For AlGaInSb3 (Cm) I look for the strain along [001] under uniaxial stress at which the volume per atom comes to 32.46 Å³, within 0.02 Å³, using SevenNet-0 calculations in SevenNet 0.13.0. I can only run the calculation at -3, -1.5, 0, +1.5 and +3 %, so I will restrict the search to these settings.

At 0 % I obtain 32.21 Å³. The current result is too low. I use the fact that stretching a crystal usually gives it more volume, so +3 % is the natural next step. It gives 32.45 Å³. That meets the target 32.46 Å³ within the tolerance, and I stop.